I search for the biaxial strain in the (0001) plane that gives Al3In2N5 (R-3m) a band gap of 2.15 eV (tolerance 0.02 eV), calculating with PBE in VASP. I can only run the calculations at -1.2, 0, +1.2 and +2.4 %.

The first setting I try is 0 %. Result: 2.09 eV. Too low. With a single run I cannot tell the direction, so I make a second run at +1.2 %, which gives 1.91 eV. That went the wrong way, so I try -1.2 %, on the other side. It gives 2.15 eV. This is close enough to 2.15 eV, and the search ends.